Crystals that contain molybdenum screened by net spin moment per atom

Out of 9 crystals that contain molybdenum, one with a net spin moment per atom of 0.059 μB is sought, within 0.004 μB. Each candidate is calculated in turn with PBE in CP2K 2026.2. Before these calculations, the structures had been relaxed with PBE+D3(BJ). Earlier calculations give the density of states near the Fermi level for each candidate, as listed below.

| candidate | structure | DOS within 0.2 eV of the Fermi level (states/eV per atom) |
|---|---|---|
| VMoTe2S2 | P-6m2 | 0.62 |
| VMoSeS3 | P3m1 | 0.31 |
| Hf2MoS6 | C2/m | 0.57 |
| ReMoSe3S | P3m1 | 0.58 |
| ReMo2S6 | P3m1 | 0.39 |
| VMoS4 | P-6m2 | 0.29 |
| VMoSe4 | P-6m2 | 0.21 |
| VMoSe2S2 | P3m1 | 0.27 |
| ReMoSe2S2 | P3m1 | 0.47 |

Previous results for crystals that contain molybdenum suggest a link: a higher density of states near the Fermi level mostly comes with a smaller net spin moment per atom. The choice of candidates follows this.

The search starts with Hf2MoS6, which gives 0.000 μB. The value lies below the target, so the next candidate needs a lower density of states near the Fermi level. ReMo2S6, with 0.39 states/eV per atom, gives 0.052 μB. Since the value is too low, VMoSeS3 is chosen next for its lower density of states near the Fermi level, 0.31 states/eV per atom. It gives 0.131 μB. Given the rule of the search and the results of three runs, the wanted density of states near the Fermi level should be between 0.31 states/eV per atom and 0.39 states/eV per atom. No candidate that has not yet been tried has a value in that span, so the search ends without a match. The best result was 0.052 μB, for ReMo2S6.